Among 9 films that contain aluminium, one is sought whose surface energy is 0.96 J/m² within 0.04 J/m². Calculations with MACE-MPA-0+D3(BJ) in MACE are run on one candidate after another.

We have the mean nearest-neighbour distance for all candidates from earlier calculations. They are listed here.

| candidate | crystal structure | film | mean nearest-neighbour distance (Å) |
|---|---|---|---|
| Al2GaAsP2(11-20) | P3m1 | 7.8 Å | 2.34 |
| AlGaO3(0001) | R-3 | 13.4 Å | 1.87 |
| Al4GaSb4P(11-20) | R3m | 8.5 Å | 2.55 |
| Al2GaIn2As5(010) | Cm | 6.2 Å | 2.47 |
| Al2SbP(11-20) | P3m1 | 6.1 Å | 2.41 |
| YScAlN3(11-20) | P3m1 | 9.5 Å | 2.05 |
| Al2CO(11-20) | P-6m2 | 8.6 Å | 1.94 |
| AlP(110) | zinc blende | 17.4 Å | 2.34 |
| Al3SbAsP(010) | Cm | 4.1 Å | 2.38 |

The choice is guided by earlier results for films that contain aluminium. There, crystals with a larger mean nearest-neighbour distance mostly had a lower surface energy. For Al2GaIn2As5(010), the first candidate, the calculation gives 0.76 J/m². The last result sits below the target. Next comes Al3SbAsP(010), with its smaller mean nearest-neighbour distance of 2.38 Å, and it gives 0.78 J/m². The value falls short, so we pick Al2GaAsP2(11-20), with a smaller mean nearest-neighbour distance of 2.34 Å. Its result is 0.96 J/m². This is the crystal we were looking for, so the search stops here.